Aim: find the biaxial strain in the (0001) plane at which the minimum direct gap of Zr2SN2 (P-3m1) reaches 1.62 eV, within 0.02 eV. Calculations with PBEsol in Quantum ESPRESSO answer this. The available settings are -1.5, 0, +1.5 and +3 %. No other setting can be run.

Start at -1.5 %. The run gives 1.67 eV. The first run used a setting at one end of the range. Its value was too high. Only settings on one side remain. The next run uses +1.5 %. It gives 1.47 eV. The target lies between the results at -1.5 % and +1.5 %. The next run is at 0 %, between them. It gives 1.56 eV. The search ends without a match. The target 1.62 eV lies between the results for -1.5 % and 0 %. These are neighbouring settings. Both results miss the tolerance. Setting -1.5 % comes closest, at 1.67 eV. Linear interpolation gives about -0.8 %.